### Target lattice parameter a within crystals with the cubic perovskite structure

The task is to find, among 11 crystals with the cubic perovskite structure, one whose lattice parameter a is 5.9470 Å within 0.0800 Å. Calculations use PET-MAD-S 1.6 in UPET 0.3.1, one crystal at a time. The candidates and their known mean atomic masses:

| candidate | mean atomic mass (u) |
|---|---|
| NaMoS3 | 43 |
| NaMoO3 | 33 |
| KPdF3 | 41 |
| SrSnSe3 | 89 |
| KGeI3 | 98 |
| SrTiO3 | 37 |
| CsCaCl3 | 56 |
| BaZrO3 | 55 |
| RbCdF3 | 51 |
| BaSnN3 | 60 |
| LiPbBr3 | 91 |

Among crystals with the cubic perovskite structure, a higher mean atomic mass has mostly gone with a larger lattice parameter a in earlier results, and the choice follows this. Calculated first, NaMoO3 has a lattice parameter a of 3.8644 Å. Too low. Next comes KGeI3, with a higher mean atomic mass of 98 u, giving 5.8942 Å. This is the crystal the search was for, and no further candidate is checked.